This section searches 9 crystals of space group P4/m for one with a formation energy of -0.30 eV/atom, within 0.06 eV/atom, calculating one candidate at a time with PBEsol in CP2K.

The mean atomic mass, already known, is listed for each candidate below.

```
candidate   mean atomic mass (u)
BaSrCa8                     54.6
CaHfB4C4                    31.0
LuYB4C4                     35.5
CaZrB4C4                    22.3
Cs2SnPbCl6                  80.4
CaMnB4C4                    18.6
CaTiB4C4                    17.9
CaTaB4C4                    31.2
Rb2SnPbCl6                  71.0
```

Guiding the choice is a trend seen in earlier results for crystals of space group P4/m: a higher mean atomic mass mostly goes with a lower formation energy.

First comes LuYB4C4, whose formation energy comes out as -0.46 eV/atom. For CaHfB4C4, chosen for its lower mean atomic mass of 31.0 u after a result that was too low, the calculation gives -0.32 eV/atom. That is close enough to -0.30 eV/atom, so the search stops after two runs.